Search among 9 crystals of space group P4/nmm for a formation energy of -2.85 eV/atom within 0.08 eV/atom, calculating one candidate at a time with PBE+U in VASP 6.6.1. Mean atomic mass is known for all candidates and listed here:

```
candidate  mean atomic mass (u)
LiTmMnO4                     42
KLaMnO4                      42
BaYMn2O5                     46
FePb2O3F                     77
DyVTlO4                      69
EuPd2Sn2                    120
BaTbMn2O5                    54
CsLaCrO4                     55
EuIr2SiGe                   127
```

Earlier results for crystals of space group P4/nmm show that those with a higher mean atomic mass mostly have a higher formation energy. This guides the choice.

Beginning with DyVTlO4, the result is -2.52 eV/atom. This is too high, so a crystal with a lower mean atomic mass is taken next: CsLaCrO4, whose mean atomic mass is 55 u. It gives -2.64 eV/atom. To bring the result down, BaYMn2O5 was tried, having a lower mean atomic mass of 46 u. It gives -2.82 eV/atom. This crystal meets the target of -2.85 eV/atom within tolerance. Search ends.